Finding the biaxial strain in the (001) plane that gives CsRb3Se6 (Cm) a chosen minimum direct gap

At which biaxial strain in the (001) plane does the minimum direct gap of CsRb3Se6 (Cm) reach 0.778 eV, within 0.004 eV? Calculations with LDA in CP2K 2026.2 answer this. All structures were first relaxed with PBEsol. The values were then calculated on these structures. The possible settings are -4.5, -3, -1.5 and 0 %. Values between them were not calculated.

The first run is made at 0 %. The result is 0.825 eV. A result that is too high at an extreme setting leaves settings on one side only. The search therefore continued with -3 %. This run gave 0.777 eV. The result lies within the tolerance. No further runs were needed.